Finding the pressure at which BaCaTi2O6 (Pm) reaches a given effective hole mass

Our task is to locate the pressure that brings the effective hole mass of BaCaTi2O6 (Pm) to 1.195 mₑ, within 0.005 mₑ, by means of PW91 calculations in SIESTA. Only the settings 0, 4, 8 and 12 GPa may be used for runs. Intermediate values are not accessible.

At 0 GPa, the initial run gives 1.256 mₑ.

The first run was made at the extreme setting, and the value obtained is too high. Only settings on one side remain, so 8 GPa is taken next. It gives 1.192 mₑ.

This agrees with the target within the tolerance, and the search concludes.

Interpolated between the runs, the setting for exactly 1.195 mₑ is about 7.62 GPa.